Question: which biaxial strain in the (001) plane brings the density of Al3GaIn2P2N4 (P1) to 4.48 g/cm³, within 0.01 g/cm³? Method: PBE in VASP. Only 0, +1.2, +2.4 and +3.6 % can be used as settings.

First run: 4.41 g/cm³ at +2.4 %. The last result was too low. The choice of the next setting follows from the fact that stretching a crystal usually lowers its density. That setting is 0 %. It yields 4.55 g/cm³. A linear estimate from the last two runs puts the target near +1.2 %. The run is made at +1.2 %, the closest available setting. The result is 4.48 g/cm³. The search ends here, after three runs. The result is within the tolerance.